# Finding the share of Cd replaced by Zn that gives CdS (wurtzite) a chosen maximum zone-centre vibration frequency

The goal here is to find the share of Cd replaced by Zn at which CdS (wurtzite) has a maximum zone-centre vibration frequency of 285.6 cm⁻¹, within 2.0 cm⁻¹. We answer this with PBE, using VASP 6.6.1. You may choose only among 0, 33.3, 66.7, 83.3 and 100 %, since no other settings can be run.

At 66.7 %, the first run gives a value of 311.9 cm⁻¹. The result lies too high. One point alone does not show the trend, so we add a run at 100 %, which yields 322.9 cm⁻¹. This took us further from the target. A run on the other side, at 33.3 %, yields 298.9 cm⁻¹. We are closer now, but not yet there. Going further in the same direction, to 0 %, yields 284.5 cm⁻¹. Since this is close enough to 285.6 cm⁻¹, the search is complete. For exactly 285.6 cm⁻¹, interpolation between the runs gives a setting of about 2.5 %.

The table below lists all the runs described above, in the order in which they were carried out.

```
share replaced (%)  max. vibration at Γ (cm⁻¹)
66.7                                     311.9
100                                      322.9
33.3                                     298.9
0                                        284.5
```